At which pressure does the lattice parameter c of CaMg2HgO4 (R3m) reach 31.4055 Å, within 0.0500 Å? Calculations with PBE+D3(BJ) in the unnamed code answer this. Only the values 0, 5, 10, 15 and 20 GPa can be sampled in the calculations.

The starting point is 0 GPa. It gives 31.8219 Å. The value is too high at this point. We moved to 10 GPa, since pressure usually shortens the lattice parameters. The new value is 31.2384 Å. A straight line through the last two runs reaches the target at about 7.1 GPa. The nearest available setting is 5 GPa, which gives 31.5066 Å. The search stops here with no result within the tolerance. The neighbouring settings 5 GPa and 10 GPa bracket the target of 31.4055 Å. The closer one is 5 GPa, at 31.5066 Å. A linear estimate between them puts the target at about 6.9 GPa.